Progress on finding a wanted formation energy among crystals that contain praseodymium

Which of 10 crystals that contain praseodymium has a formation energy of -3.0041 eV/atom, within 0.1000 eV/atom? We calculate the formation energy one candidate at a time with PBEsol in VASP.

The candidates and their volumes per atom, known from earlier calculations, appear in the table.

```
candidate,structure,volume per atom (Å³)
LaPrCl6,P-6,25.228
Pr2Ge2Sn,P4/mbm,23.679
Pr2SnPb2,P4/mbm,29.765
PrAs,rock salt,25.898
Pr2SeO2,P-3m1,18.383
Pr2SO2,P-3m1,17.451
Pr2MnN2Cl2,I4/mmm,16.281
Pr2TeO2,P-3m1,20.023
PrTaTe,P4/nmm,23.348
Pr2TaSbTe2,P-4m2,26.614
```

Among crystals that contain praseodymium, a larger volume per atom mostly goes with a higher formation energy, according to earlier results. The search uses this to pick candidates.

For Pr2TaSbTe2, the first candidate, we get -0.6385 eV/atom. To bring the value down, we take Pr2SO2, a crystal with a smaller volume per atom of 17.451 Å³. The result is -3.1425 eV/atom. A linear estimate from the last two results suggests a volume per atom of roughly 17.957 Å³. The closest remaining candidate is Pr2SeO2, with 18.383 Å³, whose calculation yielded -3.0583 eV/atom. The result for Pr2SeO2, -3.0583 eV/atom, meets the target of -3.0041 eV/atom, so we stop here.